**Target volume per atom among crystals of space group I4/mcm**

Among 15 crystals of space group I4/mcm, we search for one with a volume per atom of 20.8 Å³, within 0.8 Å³. Candidates are calculated one at a time with PET-OMAD-S in UPET.

For all candidates, the mean atomic mass is known beforehand:

| candidate | mean atomic mass (u) |
|---|---|
| CsInSe2 | 101.4 |
| Ti5SiB2 | 36.1 |
| GaPt3 | 163.7 |
| CuAg2 | 93.1 |
| PdPb2 | 173.6 |
| AlInTe2 | 99.3 |
| SrHfO3 | 62.8 |
| RbInTe2 | 113.9 |
| In2Cu | 97.7 |
| InTlS2 | 95.8 |
| ZnPbS2 | 84.2 |
| WSb2 | 142.5 |
| Zr2Ir | 124.9 |
| TiV4Si3 | 42.0 |
| In5Bi3 | 150.1 |

In crystals of space group I4/mcm, earlier results link a higher mean atomic mass mostly to a larger volume per atom. This trend guides which candidate comes next.

AlInTe2 comes first and gives 28.9 Å³.

To lower the result, SrHfO3 is chosen for its lower mean atomic mass of 62.8 u. It gives 13.4 Å³.

A straight line through the last two points meets the target at a mean atomic mass of about 80.2 u, so ZnPbS2 (84.2 u) is next. It gives 20.2 Å³.

ZnPbS2 meets the target with 20.2 Å³, after three runs.